The task here is to find the biaxial strain in the (001) plane that brings the volume per atom of AlHO2 (Pmn2_1) to 7.13 Å³, with a tolerance of 0.03 Å³. The answer comes from calculations with PBEsol using Quantum ESPRESSO 7.5. Calculations are available only at the following settings: -1.5, 0, +1.5 and +3 %.

The first run, at 0 %, gives 6.97 Å³. The value so far is too low. Since stretching a crystal usually gives it more volume, the next setting should lie on the side this indicates, so we try +1.5 %. It gives 7.14 Å³. The result lies within the tolerance, so no further runs are needed. An interpolation between the runs places a value of exactly 7.13 Å³ at roughly +1.41 %.